### A wanted band gap among crystals of space group P3m1 that contain selenium

Task: among 12 crystals of space group P3m1 that contain selenium, find one with a band gap of 0.37 eV, within 0.05 eV. The band gap is calculated one candidate at a time with LDA in GPAW 26.7.0. Before these calculations, all structures had been relaxed with PBEsol.

For all candidates, the mean atomic mass is available beforehand:

| candidate | mean atomic mass (u) |
|---|---|
| Zn3CdSeS3 | 60 |
| Zn2Be2SeS3 | 40 |
| Pb3TeSeS | 143 |
| MgCd2Te2Se | 97 |
| MgCd5Te3Se3 | 101 |
| Sn3TeSeS | 99 |
| Mg2HgTe2Se | 97 |
| Zn4Se3S | 66 |
| Hg4Se3S | 134 |
| Zn3Hg3Te4Se2 | 122 |
| Cd4Se3S | 90 |
| HgPbSeS | 130 |

Among crystals of space group P3m1 that contain selenium, those with a higher mean atomic mass mostly have a smaller band gap, according to earlier results. The choice follows that.

Zn3CdSeS3 comes first, with a band gap of 1.22 eV.

To bring the value down, the next candidate has a higher mean atomic mass: Cd4Se3S (90 u). It returns 0.41 eV.

The search ends here, after two runs. This crystal is the one sought.